Adjusting biaxial strain in the (0001) plane to reach a set minimum direct gap for HfSiC2 (R3m)

The aim is to find the biaxial strain in the (0001) plane at which the minimum direct gap of HfSiC2 (R3m) comes to 1.004 eV, within 0.010 eV, using PBEsol calculations in VASP 6.6.1. Calculations can be carried out only at the following settings: -3, -1.5, 0, +1.5 and +3 %.

At 0 %, the first run gives 0.947 eV.

Too low so far. With only one run the direction is unknown, so +1.5 % is tried next and gives 1.003 eV. That result lies within the tolerance, so the search stops here after two runs.